**Finding the pressure at which InS (I4/mmm) reaches a given lattice parameter a**

For InS (I4/mmm), the lattice parameter a depends on the pressure. The aim is a lattice parameter a of 3.942 Å, within 0.001 Å. We calculate it with PBEsol in VASP 6.6.1. Runs are possible at 0, 0.5, 1 and 1.5 GPa, and at no other setting.

The search starts at 0 GPa, which gives 3.952 Å. The current value is too high. We recall that pressure usually shortens the lattice parameters. This points to 0.5 GPa as the next setting, and the calculation gives 3.942 Å. The target of 3.942 Å is thus met. The search required two runs.